Which of 8 tin-doped crystals that contain selenium has a substitution energy of 0.950 eV, to within 0.080 eV? To answer this, the substitution energy is calculated candidate by candidate with PBEsol, using GPAW.

The starting point is the distance to the site's neighbours of the candidates, taken from earlier calculations and given in the following table.

| candidate | crystal structure | defect | mean distance to neighbours (Å) |
|---|---|---|---|
| InCuSe2 | I-42d | Sn-doped, cell of 32 atoms | 2.7144 |
| Bi2Sb2Te5Se | – | Sn-doped, sheet, cell of 20 atoms | 3.0290 |
| Li2GePbSe4 | I-4 | Sn-doped, cell of 32 atoms | 2.8710 |
| AlGaAg2Se4 | I-4 | Sn-doped, cell of 32 atoms | 2.6787 |
| Bi3SbTe3Se3 | – | Sn-doped, sheet, cell of 20 atoms | 2.9532 |
| BiSb3Se6 | – | Sn-doped, sheet, cell of 20 atoms | 2.8623 |
| GeBiSbSe4 | – | Sn-doped, sheet, cell of 28 atoms | 2.9108 |
| TaCu2AgSe4 | P-42m | Sn-doped, cell of 32 atoms | 2.5816 |

For tin-doped crystals that contain selenium, earlier results indicate that a larger distance to the site's neighbours mostly comes with a lower substitution energy, so the next candidate is picked accordingly.

The first candidate is Sn-doped Li2GePbSe4, for which the substitution energy comes out as 0.349 eV.

To raise the value toward the target, a crystal with a smaller distance to the site's neighbours is chosen next: Sn-doped BiSb3Se6, at 2.8623 Å, which gives -0.050 eV.

With Sn-doped BiSb3Se6 the value moved in the wrong direction, so the distance to the site's neighbours alone does not decide the result. Nevertheless, the search is continued. Because the last result is too low, we move to Sn-doped InCuSe2, whose distance to the site's neighbours of 2.7144 Å is smaller. The calculation yields 0.911 eV.

Since the value falls inside the tolerance, the search ends here with this crystal as the one sought.